The biaxial strain in the (0001) plane is sought at which GaInO3 (R3c) has an effective hole mass of 1.620 mₑ, within 0.004 mₑ, using calculations with AM05 in SIESTA 5.4.2. Calculations are available only at -1.5, 0, +1.5 and +3 %.

The first run, at 0 %, gives 1.498 mₑ. Since the value is too low and one run leaves the direction open, the next run is at -1.5 %, giving 1.423 mₑ.

A straight line through the last two runs reaches the target at about +2.4 %. The nearest available setting, +3 %, gives 1.619 mₑ. This is close enough to the target, and three runs suffice.

All runs are collected in the table below, in chronological order.

| strain (%) | hole mass (mₑ) |
|---|---|
| 0 | 1.498 |
| -1.5 | 1.423 |
| 3 | 1.619 |